**A search among crystals that contain nitrogen for a crystal with a given net spin moment per atom**

This protocol describes a search through 11 crystals that contain nitrogen for a net spin moment per atom of 1.563 μB, within 0.030 μB. The candidates are calculated one by one with SIESTA at the optB88-vdW level. The calculations used structures that had first been relaxed with PBEsol. The table below lists the density of states near the Fermi level of each candidate, known from earlier calculations.

| candidate | structure | DOS within 0.2 eV of the Fermi level (states/eV per atom) |
|---|---|---|
| TiNbCrN3 | P3m1 | 0.390 |
| TiCrCN | R3m | 0.679 |
| Fe3ReN | Pm-3m | 1.336 |
| Fe3NiN | Pm-3m | 1.055 |
| TiFe3N | Pm-3m | 0.742 |
| NbCrWN3 | Imm2 | 0.403 |
| Ti3CrN4 | C2/m | 0.367 |
| Mg4VN4 | P-43m | 0.318 |
| NbCrMoN3 | Imm2 | 0.435 |
| TaNbCrN3 | Imm2 | 0.518 |
| ZrNbCrN3 | Imm2 | 0.463 |

Among crystals that contain nitrogen, a higher density of states near the Fermi level mostly goes with a larger net spin moment per atom, as earlier results show. We use this to choose which candidate to calculate.

1. The first calculation, for ZrNbCrN3, gives 0.350 μB.
2. That is too low, so a crystal with a higher density of states near the Fermi level is next: Fe3NiN, with a density of states near the Fermi level of 1.055 states/eV per atom. It gives 1.552 μB.

Hence this crystal is the one we set out to find, and the search ends.